Which of the crystals that contain arsenic has the wanted elastic constant C11

I am looking for a crystal among 13 crystals that contain arsenic whose elastic constant C11 is 326.92 GPa, within 4.00 GPa. Each candidate is calculated in turn with PET-OMAD-S in UPET.

Earlier calculations already give the volume per atom for every candidate. These values are collected in the following table.

| candidate | structure | volume per atom (Å³) |
|---|---|---|
| GaIn2BAs4 | I-4 | 22.354 |
| AlGa2InAs4 | P-4m2 | 24.104 |
| MoSiAs | P4/nmm | 15.075 |
| Ga2InAs3 | I-4m2 | 24.501 |
| Hf3Cu4As2 | P-62m | 15.102 |
| Ga6SbAs2P3 | P3m1 | 22.233 |
| AlGa7Sb2As6 | R3 | 22.096 |
| In4AsPN2 | P-42m | 20.609 |
| Zn4HgAs3 | P4/mmm | 19.648 |
| V6SiAs | Pm-3 | 12.648 |
| Al3Sb2As | I-4m2 | 26.945 |
| Ga2In5As6N | R3m | 24.728 |
| Ga4SbAs2P | P-42m | 23.384 |

For crystals that contain arsenic, earlier results suggest that a larger volume per atom mostly goes with a lower elastic constant C11, and the choice of candidates follows this.

MoSiAs is calculated first and gives 198.44 GPa. Below target. The next choice is V6SiAs, with a smaller volume per atom of 12.648 Å³, giving 327.51 GPa. With this, the crystal that meets the target of 326.92 GPa is found, and the search ends.